# Finding the biaxial strain in the (001) plane that gives SrSiGePbO6 (Pmmm) its target volume per atom

At which biaxial strain in the (001) plane does the volume per atom of SrSiGePbO6 (Pmmm) hit 10.807 Å³, within 0.040 Å³? We find out by running PET-OMAD-S calculations in UPET 0.3.1. The choice is restricted to the settings we can actually run, which are -1.5, 0, +1.5 and +3 %.

We start at 0 % and get 10.545 Å³. So far the result is too low. We know that stretching a crystal usually gives it more volume, so that points to +1.5 % as the next setting. It gives 10.791 Å³. Close enough to the target of 10.807 Å³, so we are done after two runs.